This search looks among 12 crystals that contain zirconium for one with a Young's modulus of 204.52 GPa, within 9.00 GPa. Candidates are calculated one by one with PET-OMat-S in UPET 0.3.1. The mean nearest-neighbour distance of every candidate is known from earlier calculations. We list them below.

| candidate | structure | mean nearest-neighbour distance (Å) |
|---|---|---|
| ZrHfRuN3 | P3m1 | 2.2020 |
| Zr2Nb4C3 | P-3m1 | 2.2278 |
| Zr4Al2CN | P-3m1 | 2.4650 |
| Zr3Te2Se | Cmcm | 2.8301 |
| ZrHfTi2Si4Ge4 | P2 | 2.6185 |
| ZrHf2TaN4 | Cmmm | 2.2400 |
| ZrTiSiN | R3m | 2.2951 |
| ZrMo2CN2 | I4/mmm | 2.1472 |
| Zr4As5P3 | Pm | 2.6828 |
| ZrHfNbCN2 | Pmmn | 2.2399 |
| Sc2ZrHf5N2 | Amm2 | 2.3822 |
| ZrWB4 | P-6m2 | 1.9796 |

For crystals that contain zirconium, earlier results link the mean nearest-neighbour distance and the Young's modulus. A larger mean nearest-neighbour distance mostly means a lower Young's modulus. The choice of candidates follows this rule.

The search begins with Zr4As5P3. Its Young's modulus is 177.21 GPa. The value falls short of the target. ZrHfTi2Si4Ge4, whose mean nearest-neighbour distance is smaller at 2.6185 Å, is calculated next. It gives 199.97 GPa. This matches the target of 204.52 GPa. The search stops with this crystal.